Target: a volume per atom of 27.345 Å³ for CaCdAsCl (P-6m2), within 0.080 Å³. Calculations with PET-OMat-S+D3(BJ) in UPET 0.3.1 search over share of As replaced by P. Runs can be made at 0, 25, 50, 75 and 100 % and at no other settings.

At 0 %, the result is 28.209 Å³. The first run used the extreme setting and gave a value that is too high, so only settings on one side remain. The next is 25 %, which gives 27.799 Å³.

A linear estimate from the last two runs puts the target near 53 %. The closest setting, 50 %, yields 27.397 Å³. The result lies within tolerance, and the search is complete after three runs.